This search looked for a minimum direct gap of 0.9 eV, within 0.1 eV, among 15 crystals of four elements. The minimum direct gap was computed candidate by candidate with PBEsol in GPAW with local orbitals. All structures were taken from prior relaxations with PBE. The table below gives the known mean atomic mass of every candidate.

| candidate | structure | mean atomic mass (u) |
|---|---|---|
| ScTaPb2O6 | Amm2 | 73.63 |
| MoSnH2O6 | R-3 | 31.27 |
| GaInTl2Se4 | I-42m | 113.65 |
| ZrMoH2O6 | R-3 | 28.52 |
| TiGe2SnO6 | R3m | 40.78 |
| BaSrTi2O6 | P4/mmm | 41.67 |
| BaNb2Bi2O11 | R-3m | 57.32 |
| MgTiCu2Te4 | I-4 | 88.71 |
| KVCu2Se4 | Ama2 | 66.63 |
| LiAlAs2O7 | C2 | 26.89 |
| ZrZnB2O6 | R-3 | 27.42 |
| Sc2BeP2Te | P-6m2 | 48.08 |
| MgCd2Te2Se | P3m1 | 97.22 |
| Ba2TiSnO6 | Fm-3m | 53.72 |
| LiGaAs2O7 | C2 | 30.77 |

The search drew on earlier results for crystals of four elements, in which a higher mean atomic mass mostly coincided with a smaller minimum direct gap.

The first calculation, for LiAlAs2O7, returned 3.0 eV.

The result lay above the target. The next candidate, MgTiCu2Te4, had a higher mean atomic mass (88.71 u) and gave 0.9 eV.

It matched 0.9 eV within the tolerance, which identified it as the crystal looked for. The search took two runs.